## Finding the thickness of a hydrogen-capped film with (111) faces that gives Si (diamond) the wanted band gap

Using r2SCAN in GPAW, we look for the thickness of a hydrogen-capped film with (111) faces at which Si (diamond) reaches a band gap of 1.322 eV, allowing 0.030 eV either way. The structures used here come from an earlier relaxation with PBEsol. Only a fixed set of settings is available for runs, namely 6.3, 9.4, 12.6 and 15.7 Å.

At 6.3 Å, the first calculation gives 1.635 eV. With the first run at one end of the range and its value too high, the remaining choices all lie on one side. Running 12.6 Å gives 1.178 eV. The target lies between the results at 6.3 Å and 12.6 Å, so we try 9.4 Å, which lies between them. It gives 1.326 eV. This falls inside the tolerance, so the search is finished.